# Dependence of the volume per atom of BaSrZr2O6 (P4/mmm) on biaxial strain in the (001) plane

Calculations with PBEsol, carried out in VASP 6.6.1, are used to find the biaxial strain in the (001) plane that brings the volume per atom of BaSrZr2O6 (P4/mmm) to 14.963 Å³, within 0.040 Å³. Runs exist for 0, +1.2, +2.4 and +3.6 % only.

The first run, at 0 %, gives 14.420 Å³. Given that stretching a crystal usually gives it more volume, and that the present result is too low, the search continues with +2.4 %. The value there is 14.960 Å³. That result meets the target of 14.963 Å³ within the tolerance, so no further runs are needed.